### Crystals with the rock-salt structure screened for a given Young's modulus

We searched 9 crystals with the rock-salt structure for one with a Young's modulus of 46.4 GPa, within 6.0 GPa, calculating the Young's modulus of each candidate in turn with rVV10 in the unnamed code.

Earlier calculations had given the mean nearest-neighbour distance for every candidate. The values were as follows.

```
candidate  mean nearest-neighbour distance (Å)
SnO                                       2.57
GeS                                       2.75
NiO                                       2.12
ThS                                       2.89
SnS                                       2.95
GeTe                                      3.05
CdTe                                      3.08
TiN                                       2.14
ThN                                       2.61
```

Previous results for crystals with the rock-salt structure pointed to a lower Young's modulus in those with a larger mean nearest-neighbour distance, and this served as the guide for the search. We started with SnS, which gave 78.4 GPa. The result was above the target, and we moved to a larger mean nearest-neighbour distance with GeTe (3.05 Å), which gave 89.5 GPa. GeTe did not follow the rule of thumb, and its result ended further from the target. The mean nearest-neighbour distance therefore did not fully decide the outcome, and we carried on. Because the last result was too high, CdTe, with a larger mean nearest-neighbour distance of 3.08 Å, was calculated next and gave 50.0 GPa. This crystal met the requirement, and no further candidates were checked.